The search for a given Young's modulus among crystals that contain gallium

The question considered here is which of 12 crystals that contain gallium reaches a Young's modulus of 86.13 GPa to within 4.00 GPa. Calculations in UPET 0.3.1 with PET-OMAD-S address it, candidate by candidate. The following table lists the formation energy of the candidates, taken from earlier calculations.

```
candidate      structure  formation energy (eV/atom)
Al3GaSbAs3           R3m                      -0.307
ZrHfGa              Ima2                      -0.474
Li6GaCu            P-6m2                      -0.068
Al3GaAs3P            R3m                      -0.418
AlGa6Sb2As5           Cm                      -0.253
GaSb         zinc blende                      -0.125
NbGa3             I4/mmm                      -0.359
Al2Ga4Sb3P3         P3m1                      -0.186
MgGa2GeN4            I-4                      -0.626
Al2GaBiAs2          P3m1                      -0.155
GaIn2AsP2             Cm                      -0.239
Al4GaIn2Sb7         Imm2                      -0.099
```

For crystals that contain gallium, previous results suggest that the formation energy and the Young's modulus tend to move in opposite directions: those with a higher formation energy mostly have a lower Young's modulus. This serves as a guide in the present search. The first candidate is NbGa3, with a Young's modulus of 174.36 GPa. The result is above the target, which points to a crystal with a higher formation energy. For Al4GaIn2Sb7, with a formation energy of -0.099 eV/atom, the value obtained is 63.53 GPa. The straight line defined by the last two results reaches the target at a formation energy of approximately -0.152 eV/atom. The next calculation is therefore made for Al2GaBiAs2, whose formation energy of -0.155 eV/atom is closest, and gives 67.63 GPa. This value is too low, so a crystal with a lower formation energy is considered next: Al2Ga4Sb3P3, whose formation energy is -0.186 eV/atom. It gives 76.78 GPa. Since the result falls short of the target, the next candidate is chosen with a lower formation energy. This is GaIn2AsP2, with a formation energy of -0.239 eV/atom, and its calculation yields 81.06 GPa. Drawing a straight line through the two most recent results, the target corresponds to a formation energy of roughly -0.302 eV/atom. Among the candidates left, Al3GaSbAs3, with -0.307 eV/atom, lies closest, and its calculation gives 86.56 GPa. As this value is within the tolerance of the target, the search is concluded, and this crystal is the one sought.